### Tuning the volume per atom of Co2Ni2RuSi10 (R3m) by pressure

This search varies the pressure for Co2Ni2RuSi10 (R3m). The target is a volume per atom of 12.86 Å³, give or take 0.02 Å³. The calculations use PBEsol in VASP. Calculations can be done for 0, 1.5, 3 and 4.5 GPa and for no other setting.

A run at 0 GPa comes first. It gives 13.10 Å³. The value so far is too high. We know that pressure lowers the volume per atom. This points to 3 GPa as the next setting. It gives 12.89 Å³. The value moved toward the target but did not reach it. A run further on, at 4.5 GPa, gives 12.80 Å³. Neither 3 GPa nor 4.5 GPa gives a result within the tolerance. Their results lie on either side of 12.86 Å³. Of the two, 3 GPa comes closer, with 12.89 Å³. A straight line through both results meets the target at about 3.5 GPa.